For In2TeSe (single layer), the share of Se replaced by S giving a mean nearest-neighbour distance of 2.688 Å, with a tolerance of 0.006 Å, was searched for. The calculations were carried out at the PBEsol level using VASP. Only the settings 0, 33.3, 66.7 and 100 % can be used for the runs.

The search was started at 33.3 %. The result was 2.676 Å. With the value below the target and only one run available, a second point was required. At 66.7 %, 2.645 Å was obtained. Since the change moved the result away from the target, the setting was taken to the other side, to 0 %. It yielded 2.705 Å. The search is ended without a suitable setting. For the neighbouring settings 0 % and 33.3 %, results on either side of 2.688 Å were obtained, and neither lies within the tolerance. The nearest result, 2.676 Å, was given by 33.3 %. Linear interpolation between the two places the target at about 20 %.